Tuning the elastic constant C12 of SrGaSiH (P3m1) by biaxial strain in the (0001) plane

The aim is to find the biaxial strain in the (0001) plane that brings the elastic constant C12 of SrGaSiH (P3m1) to 38.42 GPa, within 1.00 GPa. Each run is a PBEsol calculation in Quantum ESPRESSO. For reference, the available settings are -2, -1, 0, +1 and +2 %, and no others.

We begin at 0 %, which gives 35.96 GPa. That lies too low. To see how the value responds, a second run follows at −1 %, giving 42.44 GPa. Neither −1 % nor 0 % gives a result within the tolerance, although the target of 38.42 GPa lies between them and they are neighbours. The closer of the two is 0 %, at 35.96 GPa. Linear interpolation puts the target at about −0.4 %.